Among 13 crystals of space group I-42m, we look for a mean nearest-neighbour distance of 2.640 Å. A deviation of up to 0.030 Å is accepted. Candidates are calculated one by one with PET-OMat-S, using UPET.

Each candidate has a known mean atomic mass, as follows:

```
candidate    mean atomic mass (u)
Zr3HfS8                     59.05
Al2GaInN4                   36.82
ZrSn3O8                     47.95
TiCoCu2Se4                  68.72
Ga2FeSe4                    73.03
Al3Co4SiGe4                 52.94
K2Li2HfTiN4                 37.45
CoCu2SiTe4                  90.56
ZnGa2SiN4                   36.12
Cr3P                        46.74
CdCu2SnS4                   60.81
AlAgHg2S4                   83.03
GaIn3Se4                    91.26
```

In crystals of space group I-42m, mean atomic mass and mean nearest-neighbour distance mostly rise together: a higher mean atomic mass goes with a larger mean nearest-neighbour distance. Earlier results show this, and we use it here.

The search begins with Al2GaInN4, which gives 1.959 Å. Below the target. Next candidate: CoCu2SiTe4, with a higher mean atomic mass of 90.56 u. Result: 2.573 Å. Since the result is too low, we choose a crystal with a higher mean atomic mass. This is GaIn3Se4, at 91.26 u. Its result is 2.712 Å. The search ends here without a match. The results so far and the search rule place the wanted mean atomic mass between 90.56 u and 91.26 u. No untried candidate falls in that range. The closest result is that of CoCu2SiTe4, at 2.573 Å.